We look for the biaxial strain in its plane that gives BiSbTe3 (single layer) a maximum zone-centre phonon frequency without LO shift of 155 cm⁻¹, to within 1 cm⁻¹, using PBEsol in VASP. The only settings we can calculate are 0, +1.5, +3 and +4.5 %.

We begin with 0 %, which yields 171 cm⁻¹. At the extreme setting tried first, the value is too high, so only one direction is open. The next run takes +1.5 % and returns 164 cm⁻¹. The linear estimate from the last two runs points to +3.4 %. We run at +3 %, the closest setting we have, and get 158 cm⁻¹. We continue in the same direction, to +4.5 %, since the last step falls short. Result: 151 cm⁻¹. The search ends here without a setting that fits. Results for +3 % and +4.5 % lie on either side of 155 cm⁻¹, and neither is close enough. Of the two, +3 % is closest, giving 158 cm⁻¹. Interpolating linearly between them gives about +3.6 %.

Below, every run from this note appears in the order of execution.

```
strain (%),"max. phonon at Γ, no LO shift (cm⁻¹)"
0,171
1.5,164
3,158
4.5,151
```